To find which of 13 films that contain magnesium reaches a surface energy of 1.008 J/m² (within 0.040 J/m²), I ran PBEsol in VASP 6.6.1 on one candidate after another. The table below lists the mean nearest-neighbour distance of every candidate, as known from earlier calculations.

```
candidate	crystal structure	film	mean nearest-neighbour distance (Å)
MgCdTeS(11-20)	P3m1	6.5 Å	2.51
MgNi4S6(0001)	R-3	16.0 Å	2.26
MgPb(100)	Pmma	8.0 Å	3.17
SrCaMg4(10-10)	P6_3mc	16.5 Å	3.27
MgBeSe2(11-20)	P3m1	9.7 Å	2.28
BaMgC2O6(11-20)	R-3m	10.1 Å	1.50
Mg5ZnO6(010)	Cmmm	6.3 Å	2.10
MgNb2O5(001)	Cmcm	14.7 Å	1.94
MgGaInO4(11-20)	R3m	5.0 Å	1.94
MgTa2O6(100)	P4_2/mnm	9.5 Å	1.92
MgWO4(110)	I4_1/amd	7.1 Å	1.83
MgZn2SeS2(11-20)	P3m1	3.9 Å	2.28
ScAlMgO4(11-20)	R3m	4.9 Å	1.89
```

For films that contain magnesium, earlier results show that those with a larger mean nearest-neighbour distance mostly have a lower surface energy, so I used that to guide the choice.

The first candidate is MgTa2O6(100), and its surface energy comes out as 1.213 J/m².

This is too high, so a crystal with a larger mean nearest-neighbour distance is next: MgNi4S6(0001), with 2.26 Å. It gives 0.992 J/m².

This is the one, and the search ends here.